**Matching a given band gap among crystals that contain aluminium**

Which of 14 crystals that contain aluminium has a band gap of 5.5 eV, within 0.2 eV? To answer this, the band gap is computed for each candidate in turn, with HSE06 in VASP. These calculations used structures relaxed in advance with PBE.

The table below lists each candidate together with its mean atomic mass, which is already known.

| candidate | structure | mean atomic mass (u) |
|---|---|---|
| Al2GaInAsP3 | Ima2 | 50.79 |
| AlTlCl4 | I4/mcm | 62.19 |
| AlGaIn2N4 | Cm | 47.80 |
| LiAlO2 | P6_3/mmc | 16.48 |
| Al2GaSbAs2 | Cm | 65.88 |
| ScAl3O6 | P-3m1 | 22.19 |
| AlP | WC type | 28.98 |
| ScAl3N4 | P3m1 | 22.74 |
| Al4GaIn3As2P6 | Cm | 53.61 |
| Al6Sb3As2P | Cm | 59.00 |
| AlTlAsP | P3m1 | 84.31 |
| ScAl2GaN4 | P4mm | 28.08 |
| ScAlGaInO6 | R3 | 35.25 |
| LaLuAl2O6 | Pmma | 46.38 |

In selecting candidates, use was made of the observation that crystals that contain aluminium with a higher mean atomic mass mostly have a smaller band gap, according to earlier results.

The first calculation, for ScAl3N4, yields a band gap of 4.3 eV. To raise the result, a candidate with a lower mean atomic mass is selected: LiAlO2 (16.48 u), giving 5.5 eV. Its value lies within the tolerance, and it is thus the crystal sought.